# Screening crystals that contain hafnium by band gap

Using PBEsol in Quantum ESPRESSO 7.5, we search 8 crystals that contain hafnium for one with a band gap of 4.14 eV, allowing a deviation of 0.20 eV. Candidates are calculated one at a time.

The formation energy of each candidate is known from earlier calculations and is listed below.

| candidate | formation energy (eV/atom) |
|---|---|
| Zr2HfGeO8 (I-4) | -3.13 |
| HfAlCu (half-Heusler) | -0.28 |
| Zr3Hf4N7 (R-3m) | -1.97 |
| Hf2CN (P4/mmm) | -1.55 |
| Zr3HfO8 (P-4m2) | -3.55 |
| Zr3HfAl2C2 (P3m1) | -0.72 |
| SrZrHfPbO6 (F-43m) | -2.97 |
| Hf2SiGe3N8 (R-3m) | -0.67 |

We can narrow the search with a trend seen in earlier results for crystals that contain hafnium: those with a higher formation energy mostly have a smaller band gap. The first candidate is Zr3HfAl2C2, with a band gap of 0.00 eV. Since the result is below the target, we look for a lower formation energy. Zr2HfGeO8, at -3.13 eV/atom, gives 4.21 eV. This crystal is the one we were looking for, so the search ends after two runs.